# Adjustment of the biaxial strain in the (0001) plane to reach a chosen mean nearest-neighbour distance for TiCdAsP (R3m)

Target: a mean nearest-neighbour distance of 2.385 Å for TiCdAsP (R3m), within 0.001 Å. The setting varied is biaxial strain in the (0001) plane, and each run is carried out with PBEsol in VASP. The permitted settings are fixed at -2, -1, 0, +1 and +2 %, and no other values can be requested.

The first run, at +1 %, gives 2.395 Å. Because stretching a crystal usually moves its atoms apart and the current value is too high, the workflow selects -1 % as the next setting. It returns 2.385 Å. This lies within the tolerance, so the search ends.